Films that contain aluminium: picking a crystal with the desired electron affinity

Among 11 films that contain aluminium, I looked for one with an electron affinity of 2.44 eV to within 0.09 eV, running r2SCAN+D4 in the unnamed plane-wave code on one candidate after the other.

Here is the band gap of each candidate, taken from earlier calculations:

```
candidate        crystal structure    film  band gap (eV)
GaAlP2(11-20)                 P3m1  11.7 Å           1.85
AlGaIn2P4(010)                  Cm  10.1 Å           1.38
Li3Al2GaO6(010)               C2/m  12.8 Å           4.16
GaAlAs2(11-20)                P3m1   4.0 Å           2.21
LaAlO3(11-20)                 R-3c  10.7 Å           4.26
AlP(10-10)                wurtzite  13.4 Å           2.08
Sr3Al2O6(101)               I4/mmm  11.0 Å           2.84
AlGaAsP(010)                    Cm   5.9 Å           0.68
Al2BN3(100)                 Cmc2_1   4.5 Å           2.23
Al2Ga2SiO8(001)               C2/m  22.4 Å           2.45
AlN(11-20)                wurtzite   9.4 Å           3.60
```

In earlier results for films that contain aluminium, the band gap and the electron affinity mostly move in opposite directions. A larger band gap therefore points to a smaller electron affinity, and that guides the choice.

Starting with AlP(10-10), the calculated electron affinity is 3.82 eV.

Too high. The next candidate is AlN(11-20), whose band gap is larger at 3.60 eV, and it gives 2.40 eV.

That result is within the tolerance of the target, so this is the crystal the search was after.